For ZrHf3Se3S5 (Pm), I determine with HSE06 calculations in VASP the strain along [100] under uniaxial stress at which the band gap comes to 1.217 eV within 0.002 eV. All structures were relaxed with PBE+D3(BJ) prior to the calculations reported here. Only the settings 0, +1.5, +3 and +4.5 % could be computed, so the answer has to be chosen from among them.

I begin at 0 %, where I find 1.131 eV. My first result, obtained at one limit of the settings, was below the target. With only one direction left to explore, I ran +1.5 % next and obtained 1.212 eV.

Since the previous step went the right way but not far enough, the next run is at +3 %. The result is 1.216 eV. This matches the target of 1.217 eV within the tolerance, so I stopped the search after three runs.